For ScVMo2 (P2/m), we look for the biaxial strain in the (010) plane that brings the volume per atom to 15.467 Å³, within 0.030 Å³. Each run uses PBEsol in the unnamed plane-wave code. We can only run calculations at -1.5, 0, +1.5 and +3 %, so those are the settings we have to work with.

The first run, at 0 %, gives 15.660 Å³. Right now we are too high. Here the physics helps: stretching a crystal usually gives it more volume. That points us to -1.5 %, which gives 15.484 Å³. This one lands close enough to 15.467 Å³, inside the tolerance, and the search ends.